This search looks for the share of W replaced by Mo that brings the lattice parameter a of WO3 (ReO3 type) to 5.378 Å, within 0.001 Å, using PET-OMAD-S in UPET. Possible settings: 0, 33.3, 66.7 and 100 % only.

A first calculation at 100 % yields 5.361 Å. Result too low at the extreme setting used first. Only one side is left to try, starting with 66.7 %: 5.369 Å.

Following a straight line through the last two runs, about 29 % should hit the target. At 33.3 %, the nearest setting available, the result is 5.376 Å. Not far enough yet. The next run, further along at 0 %, gives 5.382 Å. No setting meets the target of 5.378 Å. The results of 0 % and 33.3 %, neighbouring settings, lie on either side of it, but neither is within the tolerance. Closest is 33.3 %, with 5.376 Å. A straight line between the two results reaches 5.378 Å at about 22 %.